Search for the share of S replaced by Se that brings the lattice parameter c of Li2SO4 (P2_1/c) to 8.337 Å, within 0.010 Å, using PBEsol calculations in the unnamed plane-wave code. Calculations are limited to the settings 0, 25, 50, 75 and 100 %.

The first calculation, at 50 %, comes out at 8.403 Å. The value is too high, but a single run gives no direction. Tried 75 % next and got 8.467 Å. The last two runs, joined by a straight line, meet the target at roughly 24 %. Using 25 %, the nearest available, gives 8.341 Å. Inside the tolerance, so search finished. Total: three runs.